Among 13 crystals of four elements, the aim was to find one whose shear modulus is 55 GPa, give or take 2 GPa. Each candidate was calculated in turn with PET-OMat-S, using UPET. The table below gives the volume per atom for each candidate, taken from earlier calculations.

| candidate | volume per atom (Å³) |
|---|---|
| Li2FeSiO4 (I-42m) | 10.68 |
| Sc5Al2InN8 (I-4m2) | 13.74 |
| Ga3AsPN (P2_1) | 18.03 |
| Mg3SnPb2Se6 (C2/m) | 25.10 |
| AlBSbAs (Pm) | 21.27 |
| Al2Ga4P3N3 (Pm) | 15.66 |
| Zn2CdHgS4 (P3m1) | 23.29 |
| Al3NiAgIr (P4mm) | 14.12 |
| SrAg2BiP (I4mm) | 24.76 |
| LiMn2CuO4 (P-1) | 12.09 |
| KScTeS (R3m) | 27.81 |
| AlGaIrRu (P4mm) | 13.79 |
| Fe2Ni8PdPt (P2/m) | 11.81 |

Among crystals of four elements, a larger volume per atom usually goes with a lower shear modulus, at least in earlier results. That steered which candidates I picked. First up was AlBSbAs, at 33 GPa. With the result too low, I turned to Al2Ga4P3N3, which has a smaller volume per atom (15.66 Å³), and obtained 58 GPa. Drawing a straight line through the two latest results gives about 16.33 Å³ for the volume per atom. Ga3AsPN, at 18.03 Å³, is the nearest of the remaining crystals, and its result was 55 GPa. So this is the crystal in question, and the search ended after three runs.